Target: a mean nearest-neighbour distance of 2.2051 Å, within 0.0400 Å. Candidates: 10 crystals of four elements. Method: PET-MAD-S 1.6+D3(BJ) in UPET, one candidate per run. The following table lists the candidates with their mean atomic masses, which are known beforehand.

| candidate | structure | mean atomic mass (u) |
|---|---|---|
| Ca2Mg4Bi3Sb | Cm | 92.61 |
| MgGaInO4 | R3m | 38.98 |
| Sr2TiSnO6 | Fm-3m | 43.78 |
| AlGa3In3P7 | R3m | 56.96 |
| Rb2BaZnF6 | P4/mmm | 48.76 |
| CsPbBrCl2 | P4/mmm | 98.18 |
| Si2Ge2SnC | P3m1 | 55.36 |
| Bi2Sb2Te5Se | C2/m | 137.85 |
| YSc2InN4 | I-4m2 | 43.71 |
| YScGaN3 | Pmmm | 40.93 |

For crystals of four elements, earlier results indicate that a higher mean atomic mass mostly goes with a larger mean nearest-neighbour distance. The next candidate is chosen on this basis. For Bi2Sb2Te5Se, the first candidate, the calculated mean nearest-neighbour distance is 3.0167 Å. Since the value is above the target, AlGa3In3P7 is chosen next for its lower mean atomic mass of 56.96 u. It yields 2.3882 Å. Too high. Moving to a lower mean atomic mass, the next run is YScGaN3 (mean atomic mass 40.93 u), with a result of 2.2141 Å. This crystal is the one sought, and the search ends.